The aim is the biaxial strain in the (0001) plane at which ZnHgSn2O6 (R3) has a volume per atom of 12.799 Å³ (tolerance 0.030 Å³). Runs were done with PBE in VASP. Only -1.2, 0, +1.2 and +2.4 % can be run, and nothing in between.

First run, at 0 %: 12.947 Å³. The value so far is too high. Since stretching a crystal usually gives it more volume, the next setting to try is -1.2 %, which gives 12.784 Å³. This meets the target within the tolerance. Total: two runs. If exactly 12.799 Å³ is wanted, interpolating the runs gives roughly -1.09 %.